GaInSeS (P-6m2), band gap. Want 0.43 eV, within 0.01 eV. Will scan strain along [0001] under uniaxial stress. LDA calculations in GPAW. We can compute at -3, -2, -1 and 0 % and at no other settings.

Started at 0 %. Result: 0.59 eV. The first run used the setting at one end of the range. Its value was too high. Only settings on one side are left, so -1 % is next. It gives 0.52 eV.

From a straight line through the last two results: about -2.3 %. Nearest setting, -2 %, gives 0.43 eV. -2 % works. Value 0.43 eV, on target. Three runs in all.